The task is to find, among 16 crystals that contain magnesium, one with a maximum zone-centre phonon frequency without LO shift of 250 cm⁻¹, within 20 cm⁻¹. Candidates are calculated one by one with MACE-MPA-0 in MACE 0.3.16.

The table lists the mean atomic mass of each candidate, which is already known:

| candidate | structure | mean atomic mass (u) |
|---|---|---|
| Mg4ZnO5 | Immm | 24.26 |
| Mg2TiGeO6 | P4/mmm | 26.51 |
| MgZr2ZnO6 | R3 | 36.81 |
| MgCuO2 | Pmn2_1 | 29.96 |
| Mg2ZnAu3 | R-3m | 117.48 |
| MgAlInO4 | Imma | 32.87 |
| Mg4Se3S | R3m | 45.77 |
| MgCdCoO3 | P3m1 | 40.61 |
| CaMgTi2O6 | I-42m | 25.61 |
| MgCd2AsP | P3m1 | 71.00 |
| BaMgPt6O8 | Pm-3 | 91.26 |
| Ba3MgSn4O12 | Pmm2 | 55.16 |
| MgAl2PbO6 | P4/mmm | 38.15 |
| Mg4SiPbO8 | F-43m | 32.89 |
| MgCd2HgSe4 | Pmm2 | 95.70 |
| Mg2SiSnP4 | C2 | 39.91 |

The choice is guided by earlier results. For crystals that contain magnesium, a higher mean atomic mass mostly means a lower maximum zone-centre phonon frequency without LO shift.

1. MgCuO2 is calculated first and gives 523 cm⁻¹.
2. The result is above the target, so we pick a crystal with a higher mean atomic mass. This is Ba3MgSn4O12, with 55.16 u. It yields 702 cm⁻¹.
3. The result for Ba3MgSn4O12 moved away from the target, against the rule of thumb. So the mean atomic mass is not all that counts. The search continues. Since the result is too high, the next choice is MgCd2HgSe4, with a higher mean atomic mass of 95.70 u. The calculation gives 254 cm⁻¹.

Its result meets the target of 250 cm⁻¹. This crystal is the answer.